## Selecting from films with (10-10) faces that contain nitrogen by electron affinity

The aim is to find, among 8 films with (10-10) faces that contain nitrogen, a crystal whose electron affinity is 2.7 eV to within 0.1 eV. The electron affinity was computed with r2SCAN in VASP, one candidate at a time.

The following table lists the mean nearest-neighbour distance of each candidate, taken from earlier calculations.

```
candidate             crystal structure    film  mean nearest-neighbour distance (Å)
Al2Ga3SbAs3N3(10-10)               P31m  10.3 Å                                2.080
Sn3N4(10-10)                     P6_3/m   7.6 Å                                2.009
BN(10-10)                      wurtzite   8.8 Å                                1.497
AlN(10-10)                     wurtzite  10.8 Å                                1.834
ScGaN2(10-10)                      R-3m   3.6 Å                                1.973
AlGa5N6(10-10)                     P31m   9.5 Å                                1.885
InN(10-10)                     wurtzite  12.4 Å                                2.114
Al2GaB3N6(10-10)                   P31m   4.3 Å                                1.575
```

For films with (10-10) faces that contain nitrogen, earlier results indicate that the electron affinity is mostly larger where the mean nearest-neighbour distance is larger. The choice of candidates follows this trend. For the first candidate, InN(10-10), the calculation yields an electron affinity of 4.9 eV. Too high a value calls for a smaller mean nearest-neighbour distance. The next candidate is AlN(10-10), at 1.834 Å, and it gives 2.6 eV. This crystal satisfies the target of 2.7 eV, which ends the search.